Which of the crystals of space group I-4 that contain nitrogen has the wanted band gap

We look for a crystal with a band gap of 2.725 eV, allowing 0.100 eV, among 14 crystals of space group I-4 that contain nitrogen. One candidate at a time is calculated with HSE06@PBE in GPAW. All structures were first relaxed with PBEsol. Only then were the listed properties calculated, with a different method. The following table gives the known mean atomic mass of every candidate.

```
candidate   mean atomic mass (u)
Li3AgH8N4                  12.05
AlGa4N5                    37.59
Zr5HfN8                    53.33
HfSi4GeN8                  33.97
Si5GeN8                    23.22
AlGaIn2N4                  47.80
Na2SbPN4                   31.84
ZnCdC4S4N4                 29.29
AlNO4                      17.50
Ge5SnN8                    42.42
MgAl2GeN4                  25.87
MgGa2GeN4                  36.55
GaNO4                      24.62
ZrHf5N8                    78.27
```

To choose among the candidates, we use what earlier results for crystals of space group I-4 that contain nitrogen show: a higher mean atomic mass mostly comes with a smaller band gap.

The search starts with MgAl2GeN4, which gives 4.384 eV.

Since the result lies above the target, we turn to a crystal with a higher mean atomic mass. This is Ge5SnN8, at 42.42 u, and it gives 2.728 eV.

The search ends with this crystal, after two runs.